Finding the biaxial strain in the (0001) plane that gives Al3Ga2As2P3 (R3m) a chosen density

For Al3Ga2As2P3 (R3m), I searched for the biaxial strain in the (0001) plane that gives a density of 3.433 g/cm³ within 0.008 g/cm³, using calculations with PBE in VASP 6.6.1. I could only run the calculations at -1.5, -0.75, 0, +0.75 and +1.5 %.

I started at 0 % and got 3.507 g/cm³. Because stretching a crystal usually lowers its density, and my value was too high, I tried +1.5 % next and obtained 3.427 g/cm³. That is close enough to the target of 3.433 g/cm³, and the search ended after two runs. From an interpolation between the runs, 3.433 g/cm³ itself would be reached at about +1.388 %.